The aim was a Fermi velocity of 2.065 ×10⁵ m/s for FeCo (WC type), to within 0.007 ×10⁵ m/s, by adjusting the shear strain between [0001] and [11-20]. The calculations used PBE in VASP. Calculations can only be run at the following settings: 0, +2.25, +4.5 and +6.75 %.

At 0 %, the calculation gives 2.167 ×10⁵ m/s. An extreme setting was used first, and the value it produced is too high. The remaining options are all on one side, so the next run is at +2.25 %, with the result 2.129 ×10⁵ m/s.

A straight line through the last two runs reaches the target at about +6.0 %. The nearest available setting is +6.75 %, which gave 2.048 ×10⁵ m/s. Between +2.25 % and +6.75 % the target is crossed, so I chose +4.5 % within that interval. The result was 2.085 ×10⁵ m/s. The target of 2.065 ×10⁵ m/s falls between the results obtained at the neighbouring settings +4.5 % and +6.75 %. Neither is within the tolerance, so no setting is found. The closest result is the one for +6.75 %, namely 2.048 ×10⁵ m/s. A linear estimate between the two points gives about +5.7 %.